# Fe2Ni (I4/mmm): matching a target lattice parameter a by varying the pressure

The question was at which pressure the lattice parameter a of Fe2Ni (I4/mmm) reached 2.460 Å, within 0.001 Å. We answered it with PET-OMat-S calculations in UPET 0.3.1. We could run the calculations at 0, 1.5, 3 and 4.5 GPa and at no other settings.

We started at 0 GPa. The result was 2.476 Å. We had a value that was too high. The physics was clear: pressure usually shortens the lattice parameters. So 1.5 GPa came next. Its result was 2.468 Å. We drew a straight line through the last two results. It hit the target near 3.0 GPa. We ran the closest setting, 3 GPa, and got 2.459 Å. This lay within the tolerance of the target, so we stopped.